At which strain along [100] under uniaxial stress does the density of BaY2MnO5 (Immm) reach 6.040 g/cm³, within 0.005 g/cm³? PBEsol calculations in GPAW answer this. The entries for this crystal cover -1.6, -0.8, 0, +0.8 and +1.6 % and no other settings.

The search begins at 0 % with a result of 6.075 g/cm³. The current result is too high, and stretching a crystal usually lowers its density. The search therefore moves to +1.6 %. This gives 6.019 g/cm³. Drawing a straight line through the last two runs puts the target near +1.00 %. The closest available setting is +0.8 %, which gives 6.043 g/cm³. The result lies within the tolerance, and the search stops here.